**Matching a required density within a set of crystals that contain nitrogen**

One candidate at a time, SevenNet-l3i5 calculations in SevenNet give the density of 8 crystals that contain nitrogen, until one reaches 10.14 g/cm³ within 0.20 g/cm³. Each candidate's mean atomic mass is available in advance and appears in the table below.

```
candidate  structure  mean atomic mass (u)
GeSn2N4        I-42d                 52.30
Zr2TiN2O      I4/mmm                 45.72
Y3InN4          R-3m                 54.70
AlIn3B2N6         Cm                 39.76
Al2PN            R3m                 24.74
MgZnCd4N4     P4/nmm                 59.54
Hf4W2C3N3         Pm                 96.64
Zr2CN           Pmmn                 52.12
```

In crystals that contain nitrogen, the density is mostly higher when the mean atomic mass is higher, as earlier results show. The search uses this trend to pick candidates.

The first run, for Al2PN, yields a density of 2.78 g/cm³. The result lies below the target. Next is Y3InN4, whose mean atomic mass of 54.70 u is higher, and the calculation gives 6.32 g/cm³. Since the value is below the target, a crystal with a higher mean atomic mass is chosen next. This is Hf4W2C3N3, at 96.64 u, and it gives 13.91 g/cm³. To lower the result, the search moves to a lower mean atomic mass, choosing MgZnCd4N4 (59.54 u). Its result is 6.39 g/cm³. Result of the search: no match. Over four runs, the computed values together with the search rule have placed the expected mean atomic mass between 59.54 u and 96.64 u, and no untried candidate is in that range. The closest value obtained is 6.39 g/cm³ for MgZnCd4N4.